# Screening crystals of space group P-6 that contain germanium for a chosen value of the density of states near the Fermi level

To find which of 9 crystals of space group P-6 that contain germanium reaches a density of states near the Fermi level of 0.69 states/eV per atom within 0.02 states/eV per atom, the candidates are calculated one by one with r2SCAN in VASP. For each candidate, the volume per atom is already known from earlier calculations and is given in the following table.

| candidate | volume per atom (Å³) |
|---|---|
| Pt6Si2Ge | 14.86 |
| Hf3Co3Si2Ge | 14.38 |
| Pt6SiGe2 | 15.23 |
| Ir6Si2Ge | 14.33 |
| Pd3Pt3Si2Ge | 14.72 |
| Pd6SiGe2 | 14.85 |
| Nb3Co3Si2Ge | 13.55 |
| Ni3Pd3Si2Ge | 12.78 |
| Pd6Si2Ge | 14.47 |

Within crystals of space group P-6 that contain germanium, earlier results show that the density of states near the Fermi level is mostly lower where the volume per atom is larger. This tendency guides the selection. With Ir6Si2Ge as the first candidate, the result is 0.93 states/eV per atom. Since the value is too high, a crystal with a larger volume per atom is chosen next. This is Pt6SiGe2, with 15.23 Å³, and it gives 0.19 states/eV per atom. From a straight line through the last two points, a volume per atom of about 14.62 Å³ should meet the target. The nearest candidate left is Pd3Pt3Si2Ge, at 14.72 Å³, giving 0.19 states/eV per atom. With the value too low, Hf3Co3Si2Ge follows, having a smaller volume per atom of 14.38 Å³. It gives 0.61 states/eV per atom. After four runs, the search ends without a match. Going by the results so far and the rule that guided the search, the wanted crystal should have a volume per atom between 14.33 Å³ and 14.38 Å³, yet none of the untried candidates falls in that range. The closest result was that of Hf3Co3Si2Ge, with 0.61 states/eV per atom.